To find a crystal with a formation energy of -0.255 eV/atom, within 0.060 eV/atom, among 12 crystals that contain cadmium, we calculate the formation energy of the candidates one by one, with SevenNet-l3i5 in SevenNet. We already know the mean atomic mass of all candidates, as follows.

<table>
<tr><th>candidate</th><th>mean atomic mass (u)</th></tr>
<tr><td>MnCdTe2 (P312)</td><td>106</td></tr>
<tr><td>In2CdGeO6 (P-6m2)</td><td>51</td></tr>
<tr><td>In2CdSiO6 (R-3)</td><td>47</td></tr>
<tr><td>CdSiH3F3 (Pmmm)</td><td>25</td></tr>
<tr><td>Mg2CdO3 (P3m1)</td><td>35</td></tr>
<tr><td>CdSnP2 (P-4m2)</td><td>73</td></tr>
<tr><td>MgCdSeS (P3m1)</td><td>62</td></tr>
<tr><td>La2CdCu2 (Cmmm)</td><td>103</td></tr>
<tr><td>Zn2Cd2Te3Se (R3m)</td><td>102</td></tr>
<tr><td>Zn3CdS2O2 (Amm2)</td><td>51</td></tr>
<tr><td>Cd5TeSe2S2 (Imm2)</td><td>91</td></tr>
<tr><td>CdPbO3 (R32)</td><td>74</td></tr>
</table>

In earlier results for crystals that contain cadmium, the mean atomic mass and the formation energy mostly rise together: a higher mean atomic mass tends to come with a higher formation energy. This informs which candidate we take.

First we calculate MgCdSeS and obtain -0.958 eV/atom.

We are below the target, so we move to a higher mean atomic mass and take Cd5TeSe2S2 (91 u). The result is -0.592 eV/atom.

That is too low, so we turn to a crystal with a higher mean atomic mass: MnCdTe2, whose mean atomic mass is 106 u. It gives -0.188 eV/atom.

The straight line through the two most recent results meets the target at a mean atomic mass near 104 u. So La2CdCu2 is next, at 103 u, and it gives -0.285 eV/atom.

This is the crystal we were looking for, and the search ends here.